The question is which biaxial strain in the (11-20) plane brings the mean nearest-neighbour distance of Al2In2As3P (R3m) to 2.64 Å, within 0.01 Å. It is answered by r2SCAN calculations carried out with VASP 6.6.1. Runs are available at -2.4, -1.6, -0.8 and 0 % and at no intermediate or further settings.

The first run, at 0 %, gives 2.67 Å. So far the result is too high. From physics, stretching a crystal usually moves its atoms apart. Accordingly, -1.6 % was run next, and it gave 2.64 Å. This is within the tolerance, so the search ends after two runs.